For MgCl2 (CdI2 type), the mean nearest-neighbour distance depends on the share of Mg replaced by Cd. The aim is to find the setting that gives 2.51 Å within a tolerance of 0.01 Å, and PBE+D3(BJ) calculations in Quantum ESPRESSO 7.5 are used for this. Only a limited set of settings is available for the calculations, namely 0, 33.3, 66.7 and 100 %.

At 66.7 %, the calculation yields 2.55 Å. As the result lies too high and one run gives no direction, a second calculation is carried out at 33.3 %. It yields 2.53 Å. The change was in the right direction but too small. A run at 0 %, further along, yields 2.50 Å. The target of 2.51 Å is thus met within the tolerance, and the search is complete after three runs. Interpolation between the calculated points places exactly 2.51 Å at roughly 11.1 %.

The runs are collected in the following table, in the order in which they were made.

```
share replaced (%),mean nearest-neighbour distance (Å)
66.7,2.55
33.3,2.53
0,2.50
```